## Screening films that contain aluminium for a target ionisation energy

Aim: among 12 films that contain aluminium, find one with an ionisation energy of 6.89 eV, within 0.08 eV. Candidates are calculated one by one with SCAN in VASP. All crystal structures had been relaxed with another method, r2SCAN, before these runs. Earlier calculations give the band gap of each candidate:

```
candidate          crystal structure    film  band gap (eV)
ScAlO3(11-20)                    R3c  10.1 Å          4.388
AlGa2Sb2As(11-20)               P3m1   8.5 Å          0.944
GaAlAs2(100)                  Pmn2_1   4.0 Å          2.011
Al6SbAs3P2(010)                   Cm  18.2 Å          1.612
Al2O3(11-20)                     R3m   6.0 Å          4.749
InAlSb2(11-20)                  P3m1   4.5 Å          1.626
AlIn2AsP2(010)                    Cm   4.1 Å          2.148
AlIn2As2P(010)                  Imm2  12.5 Å          1.344
Al4GaSb5(100)                   Imm2   8.7 Å          0.907
Al3InN4(010)                      Cm   8.0 Å          1.904
Al3Ga2As5(11-20)                 R3m   4.0 Å          2.046
AlIn2SbAs2(100)                 Imm2   8.7 Å          1.143
```

The choice is guided by earlier results for films that contain aluminium: a larger band gap has mostly come with a higher ionisation energy.

First candidate: Al3InN4(010), with an ionisation energy of 5.57 eV.

Since the result falls short of the target, the next candidate is chosen with a larger band gap. This is ScAlO3(11-20), with a band gap of 4.388 eV, and its calculation yields 6.94 eV.

This crystal fits the target, so the search stops here.